Our target is a mean nearest-neighbour distance of 2.336 Å for Zr2SeN2 (P6_3/mmc), within 0.003 Å, and the setting to vary is the share of Se replaced by Te. Each run is a PET-OMAD-S calculation in UPET 0.3.1. Any answer has to come from a short list, since runs are available at 0, 25, 50, 75 and 100 % and nowhere in between.

We begin at 0 %, which yields 2.286 Å. The search began at an extreme setting, and the result came out too low. That leaves settings on one side only. Trying 50 % next gives 2.302 Å. We are heading the right way but have not gone far enough, so 75 % comes next. It gives 2.318 Å. That moved in the right direction but fell short, so we go further, to 100 %, and get 2.338 Å. The result is within the tolerance, so the search finishes after four runs.